# Which pressure gives Al2AsP (R3m) the minimum direct gap I wanted

To find the pressure that brings the minimum direct gap of Al2AsP (R3m) to 2.098 eV (within 0.005 eV), I ran a series of PBEsol calculations in GPAW. I can only run the calculations at 0, 1.5, 3 and 6 GPa, so the answer has to come from one of those settings.

At 3 GPa the first calculation gives 2.077 eV. The value is below the target, and with a single point I can't tell the direction, so I tried 6 GPa next, which gives 2.032 eV. The straight line through the last two results hits the target around 1.6 GPa. The closest setting is 1.5 GPa, and that gives 2.101 eV. That is within the tolerance, so I stopped there.

I've put every run from above into the table below, in chronological order.

| pressure (GPa) | minimum direct gap (eV) |
|---|---|
| 3 | 2.077 |
| 6 | 2.032 |
| 1.5 | 2.101 |